We want to find the biaxial strain in the (001) plane at which Sr2SnO4 (I4/mmm) has a strain normal to the plane of -1.262 %, give or take 0.100 %. To get there we run rigid-ion Morse calculations in LAMMPS. The list of possible settings is short: -2, -1, +1 and +2 %. Nothing outside that list can be run.

Starting at -2 %, we get 1.352 %. The value so far is too high. We know that a crystal that is stretched in a plane usually gets thinner across it, so the next setting should be on the side this points to. That is -1 %, and it gives 0.668 %. The linear estimate from the last two runs is about +1.8 %. We take +2 %, the nearest setting we have, which gives -1.231 %. This result is close enough to the target of -1.262 %, which ends the search.